Calculations with PET-MAD-S 1.6 in UPET are used to establish the share of Pd replaced by Au that gives Pd (fcc) a Young's modulus of 79 GPa, to within 2 GPa. Calculations are available only at the settings 0, 25, 50, 75 and 100 %.

Starting at 100 %, the calculation yields 62 GPa. At the outermost setting used in the first run, the value came out too low, which leaves only the settings on one side. Of these, 75 % is taken next and gives 80 GPa. The target of 79 GPa is thus reached within the tolerance, and the search ends here. The exact target, 79 GPa, corresponds to about 76.4 % when the runs are interpolated.